### The volume per atom of BiFeO3 (R3c) and the pressure that delivers it

At what pressure does the volume per atom of BiFeO3 (R3c) reach 12.56 Å³, to within 0.04 Å³? Calculations with PBE in Quantum ESPRESSO 7.5 answer the question. Only certain settings are open to the calculations here, namely 0, 2, 4 and 8 GPa.

We begin at 0 GPa, which yields 12.78 Å³. Because pressure lowers the volume per atom, a value that is too high points towards 2 GPa. Running that setting yields 12.53 Å³. That is within the tolerance, so the search stops here. Between the runs, an interpolation puts exactly 12.56 Å³ at about 1.76 GPa.